Target: an in-plane stress of 5.7 GPa for Sr2HfTiO6 (Amm2), within 0.6 GPa. Setting varied: biaxial strain in the (001) plane. Method: PBE in VASP. Keep in mind that the calculations are available at -2, -1, +1 and +2 % and at no other settings.

At +1 %, the result is 2.9 GPa.

At this point the result is too low. It is known that more stretching needs more tensile stress. Following that, the next run uses +2 %, and the value there is 5.7 GPa.

With 5.7 GPa at +2 %, the value is close enough to 5.7 GPa, and the search ends.